Here we search for the biaxial strain in the (001) plane that gives TiO2 (I4_1/amd) a minimum direct gap of 2.435 eV, within 0.010 eV. Each run is a calculation with WC in FLEUR MaX-R8.1. The crystal structures themselves come from an earlier relaxation with PBEsol, a separate method. We can only run the calculations at the following settings: -2, -1, 0, +1 and +2 %. Values in between are not available.

At +1 %, the first calculation gives 2.371 eV. Too low. To see which way the value moves, we need a second run, this time at +2 %. It gives 2.324 eV. Following a straight line through the last two runs, the target should be at about −0.4 %. So we try 0 %, the nearest available setting, and get 2.428 eV. This result is within the tolerance, and we are done after three runs.